We search for the biaxial strain in the (001) plane that brings the density of Si2GeO6 (C2) to 3.31 g/cm³ within 0.02 g/cm³, using PBEsol in Quantum ESPRESSO 7.5. Runs are available at -4.5, -3, -1.5 and 0 % and at no other setting.

A first calculation at -1.5 % gives 3.26 g/cm³. The value so far is too low. Since stretching a crystal usually lowers its density, the search moves to -4.5 %, which gives 3.43 g/cm³. The linear estimate from the last two runs points to about -2.4 %, so we run at -3 %, the closest available setting. It yields 3.34 g/cm³. Settings -3 % and -1.5 % are neighbours, and their results enclose the target of 3.31 g/cm³. Neither result lies within the tolerance, so the search stops without a match. The nearest result belongs to -3 % (3.34 g/cm³), and a straight line between the two reaches 3.31 g/cm³ at roughly -2.4 %.